**Screening crystals that contain nitrogen for a target minimum optical phonon frequency**

Task: among 8 crystals that contain nitrogen, find one with a minimum optical phonon frequency of 93 cm⁻¹ ± 7 cm⁻¹. Each candidate is calculated separately with r2SCAN+SOC in the unnamed plane-wave code.

The volume per atom of each candidate is known from earlier calculations:

```
candidate       volume per atom (Å³)
Sc3GaN4 (Cmmm)                  10.9
GaN (wurtzite)                  11.4
Sc3InN4 (Cmmm)                  11.7
AlN (wurtzite)                  10.4
Al4PN3 (P-43m)                  12.6
BN (wurtzite)                    5.9
Sc3AlN4 (Cmmm)                  10.7
InN (wurtzite)                  15.6
```

The volume per atom serves as a guide here, since earlier results for crystals that contain nitrogen show that a larger volume per atom mostly comes with a lower minimum optical phonon frequency.

BN comes first and gives 487 cm⁻¹.

Too high, so next comes a crystal with a larger volume per atom: Al4PN3, at 12.6 Å³. It gives 255 cm⁻¹.

The result is above the target. We move to a larger volume per atom and take InN (15.6 Å³), which gives 87 cm⁻¹.

This crystal is the one sought, and the search ends here.